To find a crystal among 14 crystals of four elements whose shear modulus equals 150.4 GPa within 4.0 GPa, we calculated the shear modulus candidate by candidate using MACE-MPA-0 in MACE 0.3.16.

The candidates and their volume per atom, taken from earlier calculations, are summarised in the following table.

| candidate | volume per atom (Å³) |
|---|---|
| BaCaHf2O6 (Pmm2) | 14.435 |
| Al5Sb2As2P (C2) | 24.973 |
| Hf2TiVN4 (P2/m) | 10.498 |
| ZrHfTiN3 (I4mm) | 11.305 |
| ZrHfNb2Si8 (Imm2) | 15.728 |
| NbCrW2C4 (Pmm2) | 10.215 |
| GaAgHg2Te4 (I-42m) | 34.572 |
| HfWCN (R3m) | 11.054 |
| MgHf4Al6Au (C2/m) | 17.868 |
| Ta2W2CN3 (Fmm2) | 10.418 |
| AlGa2Sb2As (P3m1) | 27.445 |
| Ni3IrSiGe3 (Pm) | 13.919 |
| Al7BSb4As4 (Pm) | 25.284 |
| FeCo4W3P4 (Pm) | 11.674 |

Earlier results for crystals of four elements link a larger volume per atom to a lower shear modulus in most cases, and this tendency served as a guide in choosing among them.

For the first candidate, Hf2TiVN4, we obtain a shear modulus of 120.8 GPa.

The value falls short of the target, and we therefore selected NbCrW2C4, whose volume per atom of 10.215 Å³ is smaller. Its calculation gives 147.8 GPa.

This crystal is therefore the one sought, and the search ended after two runs.